The question addressed here is which share of Y replaced by Lu brings the volume per atom of YB2 (P6/mmm) to 11.5 Å³, to within 0.1 Å³, and it is answered by a series of PET-OMAD-S calculations with UPET. Only the settings 0, 33.3, 66.7 and 100 % are admissible in the runs, which means that the search proceeds over these values alone.

Starting at 66.7 %, we obtain 11.2 Å³. The result lies below the target. One run alone does not reveal the direction in which to move, so we try 100 % next and obtain 10.9 Å³. The linear estimate from the last two runs places the target at roughly 33 %, so the next run is made at 33.3 %, the nearest setting available. It gives 11.5 Å³. The target of 11.5 Å³ is thus met within the tolerance, which concludes the search.